**Dependence of the longitudinal speed of sound of CdS (wurtzite) on share of S replaced by Te**

Calculations with PET-OMAD-S in UPET 0.3.1 are used to find the share of S replaced by Te at which CdS (wurtzite) attains a longitudinal speed of sound of 4.13 km/s, to within 0.05 km/s. Runs can be carried out at 0, 25, 50, 75 and 100 %, and at no other setting.

A first calculation at 25 % yields 3.76 km/s.

This value is too low, and a single run does not show which direction to take, so a second run is made at 0 %. It gives 4.12 km/s.

The target of 4.13 km/s is thereby met within the tolerance, and the search ends after two runs.